We have 9 crystals of four elements, and we want to find one with a band gap of 3.09 eV, within 0.10 eV. The band gap is calculated with optB88-vdW in SIESTA, one candidate at a time. These calculations did not relax the structures themselves. The structures had already been relaxed with PBE.

We already know the mean atomic mass of every candidate. It is shown in the table below.

| candidate | structure | mean atomic mass (u) |
|---|---|---|
| HfTiVN3 | Imm2 | 53.22 |
| AlCoRuGe | P4mm | 64.90 |
| Ti3Ta3Al2C4 | P-3m1 | 65.70 |
| Sc2GaInO6 | R32 | 37.04 |
| MgCuW2O8 | P2 | 48.63 |
| Ca2WMoO8 | C2 | 40.66 |
| NaYZr2O6 | Fm-3m | 39.03 |
| Ga2InBN4 | Pm | 40.14 |
| AlGaInP3 | Imm2 | 50.74 |

When we choose among the candidates, a pattern from earlier results helps. In crystals of four elements, those with a higher mean atomic mass mostly have a smaller band gap.

To begin, we calculate AlCoRuGe and obtain a band gap of 0.00 eV. Too low. So the next pick has a lower mean atomic mass. Ga2InBN4, with 40.14 u, gives 1.30 eV. Too low, so next comes Sc2GaInO6 with a lower mean atomic mass of 37.04 u, giving 3.04 eV. The result for Sc2GaInO6, 3.04 eV, meets the target of 3.09 eV. The search is finished after three runs.